The lattice parameter a of CdO (rock salt) is to be brought to 4.82 Å (tolerance 0.01 Å) by varying the share of Cd replaced by Hg. Each run uses PET-OMAD-S in UPET 0.3.1. Runs can be set up at 0, 25, 50, 75 and 100 %. Intermediate settings are not possible.

Starting at 0 %, the result is 4.70 Å. The starting setting was the end of the available range, and its value was too low. The search can move in one direction only. Next: 25 %, giving 4.73 Å. From a linear estimate through the last two points, the target lies at about 100 %. The nearest setting available is 100 %, which gives 4.83 Å. The target was 4.82 Å, and this result is within tolerance. Done.

Runs, in chronological order:

| share replaced (%) | a (Å) |
|---|---|
| 0 | 4.70 |
| 25 | 4.73 |
| 100 | 4.83 |